We want to know the biaxial strain in the (100) plane for which the in-plane stress of Cu3PSe4 (Pmn2_1) comes to 0.6 GPa within 0.1 GPa. Calculations with PET-OMAD-S, carried out in UPET, will tell us. You are limited to the settings -1, -0.5, +0.5 and +1 %, and no runs can be made at values in between.

The first calculation, at +1 %, yields 1.2 GPa. Since the value is too high and more stretching needs more tensile stress, there is no need to test settings on the other side. The next run, at +0.5 %, produces 0.6 GPa. The result is within the accepted tolerance, so we can stop.